**Screening crystals that contain cadmium by density**

This search goes through 12 crystals that contain cadmium looking for a density of 5.4 g/cm³ (tolerance 0.2 g/cm³). Each candidate is calculated on its own, using PBEsol in VASP.

The candidates with their known mean atomic mass:

| candidate | structure | mean atomic mass (u) |
|---|---|---|
| K2CdCl4 | I4/mmm | 47.49 |
| In2CdAg5 | I4/mmm | 110.17 |
| AlCdAgHgTe4 | I-4 | 119.78 |
| LiCdAs | half-Heusler | 64.76 |
| CdSnS2 | P4/mmm | 73.81 |
| Mg4CdO5 | Cm | 28.96 |
| Zn2CdAg | Heusler | 87.76 |
| Cd3Hg3Te3SeS2 | Cm | 122.07 |
| Mg3CdF8 | C2/m | 28.11 |
| MnAlCd2 | Heusler | 76.69 |
| ZnCd7Te8 | P3m1 | 117.07 |
| MgZn2CdO4 | P3m1 | 41.43 |

Earlier results for crystals that contain cadmium show that those with a higher mean atomic mass mostly have a higher density, which helps pick the next candidate.

Starting with ZnCd7Te8: 5.8 g/cm³.

Too high, so we chose Zn2CdAg, with a lower mean atomic mass of 87.76 u. It gives 9.1 g/cm³.

That went the wrong way for Zn2CdAg. Mean atomic mass clearly isn't the whole story, but the search goes on. Since the value exceeds the target, the next candidate is Mg3CdF8, whose mean atomic mass is lower at 28.11 u. Its result is 3.9 g/cm³.

Drawing a straight line through the two latest points suggests a mean atomic mass near 45.32 u. So next is K2CdCl4 (47.49 u): 2.7 g/cm³.

Not what the rule of thumb predicted: K2CdCl4 is further off. Mean atomic mass isn't everything here. On to the next. Since the value is too low, we move to MnAlCd2, which has a higher mean atomic mass (76.69 u). The result is 7.3 g/cm³.

A straight line through the last two results puts the target at a mean atomic mass of about 64.63 u. Of those left, LiCdAs (64.76 u) is closest, and it gives 5.3 g/cm³.

Good enough. LiCdAs comes out at 5.3 g/cm³, so we stop here after six runs.